Using UPET 0.3.1 with PET-MAD-S 1.6+D3(BJ), we look for the pressure at which the density of Sb2Te3 (R-3m) comes to 6.713 g/cm³, to within 0.060 g/cm³. Runs are possible only at 0, 2, 4 and 8 GPa.

Starting at 8 GPa yields 7.497 g/cm³.

It is known that pressure raises the density. With the current value too high, that points to 2 GPa, and the run there gives 6.722 g/cm³.

The target of 6.713 g/cm³ is met within the tolerance, and the search is complete after two runs.